Which of 9 crystals of four elements has a density of 2.8 g/cm³, within 0.1 g/cm³? We calculate the density one candidate at a time with N12-SX in VASP.

Below, each candidate is listed with its mean atomic mass, which we already know.

| candidate | mean atomic mass (u) |
|---|---|
| KLiMgTe2 (I-4m2) | 65.11 |
| In3AgAs2Se2 (P-4m2) | 95.01 |
| Al3AgAs2Se2 (P-4m2) | 62.08 |
| KLiHgTe2 (I-4m2) | 100.37 |
| Ca2MgSbN (P4/mmm) | 48.05 |
| KLiCdTe2 (I-4m2) | 82.73 |
| Ca2MgAsN (P4/mmm) | 38.68 |
| Ca2MgPN (P4/mmm) | 29.89 |
| KLiZnTe2 (I-4m2) | 73.32 |

In earlier results for crystals of four elements, mean atomic mass and density mostly rise together: a higher mean atomic mass tends to mean a higher density. Our first calculation is for In3AgAs2Se2, and it gives a density of 5.6 g/cm³. Too high. We move to Ca2MgPN, whose mean atomic mass is lower at 29.89 u, and get 2.7 g/cm³. That matches the target of 2.8 g/cm³, so this is the crystal we were looking for, found after two runs.